Sr2TiNbO6 (P4/mmm): the biaxial strain in the (001) plane required for a specified volume per atom

To locate the biaxial strain in the (001) plane giving a volume per atom of 13.3 Å³ (within 0.1 Å³) for Sr2TiNbO6 (P4/mmm), a series of PET-OMat-S calculations was run in UPET 0.3.1. The grid of settings comprised -1.5, 0, +1.5 and +3 % only.

Starting at 0 %, we obtained 13.0 Å³. Because stretching a crystal usually gives it more volume, and the result up to that point was too low, +3 % was chosen next. It gave 13.6 Å³. According to a linear estimate based on the last two runs, the target lay at about +1.5 %. The next run was therefore made at +1.5 %, giving 13.3 Å³. The value was within the tolerance, and the search was complete after three runs.

The following table summarizes every run carried out for this section, in chronological order.

| strain (%) | volume per atom (Å³) |
|---|---|
| 0 | 13.0 |
| 3 | 13.6 |
| 1.5 | 13.3 |